### Minimum direct gap of Al4GaAs4P (R3m) as a function of biaxial strain in the (0001) plane

Calculations with r2SCAN in the unnamed plane-wave code are used to locate the biaxial strain in the (0001) plane at which the minimum direct gap of Al4GaAs4P (R3m) equals 2.108 eV to within 0.030 eV. Runs are available only at -2, -1, 0, +1 and +2 %.

A first calculation at +1 % yields 1.752 eV.

This is too low, and one run does not show which way to go, so a second run is made at +2 %. It gives 1.547 eV.

A straight line through the last two runs reaches the target at about -0.7 %. The nearest available setting, -1 %, gives 2.000 eV.

From the last two runs, a straight line places the target at roughly -1.7 %, so the nearest available setting, -2 %, is run next and gives 2.098 eV.

This meets the target of 2.108 eV within the allowed deviation. No further runs are needed.